The question is at which thickness of a hydrogen-capped film with (10-10) faces the ionisation energy of Ge (P6_3/mmc) comes to 4.32 eV, within 0.03 eV. It is settled by PBEsol calculations run in the unnamed plane-wave code. Calculations are available at 3.5, 6.9, 10.4 and 13.9 Å and at no other settings.

A first calculation at 13.9 Å yields 4.25 eV.

The first run used an extreme setting and gave a value that is too low, so only settings on one side remain. Next is 10.4 Å, which gives 4.33 eV.

This is within the tolerance, so the search ends.